# Finding the pressure that gives ScS (rock salt) a target density

The question is which pressure brings the density of ScS (rock salt) to 3.66 g/cm³ within 0.01 g/cm³. I calculate this with r2SCAN in the unnamed plane-wave code. Runs were possible only at 0, 2, 4 and 8 GPa, so the answer is limited to these settings.

My first run is at 0 GPa and yields 3.62 g/cm³. Because pressure raises the density and the current value is too low, the next setting to try is 4 GPa. It gives 3.75 g/cm³. From a straight line through the last two points, the target should lie at about 1.2 GPa. The closest setting I can use is 2 GPa, and it gives 3.69 g/cm³. I could not find a setting within the tolerance. 0 GPa and 2 GPa are adjacent settings whose results bracket 3.66 g/cm³, yet both miss it. 2 GPa comes closest, at 3.69 g/cm³. Interpolating linearly between them puts the target at about 1.1 GPa.